We want to find the biaxial strain in the (0001) plane at which LaAlH6 (R-3m) has a band gap of 2.371 eV, to within 0.006 eV, using PBEsol in GPAW. Only the settings -0.5, 0, +0.5 and +1 % are available for runs, so the search is limited to these.

At 0 %, the first calculation yields 2.334 eV. This is too low, and a single run does not tell us which way to go, so a second run is made at +1 %. It gives 2.257 eV. The linear estimate from the last two runs is about −0.48 %. The closest setting we can use is −0.5 %, which yields 2.371 eV. The result is within the tolerance, which completes the search after three runs.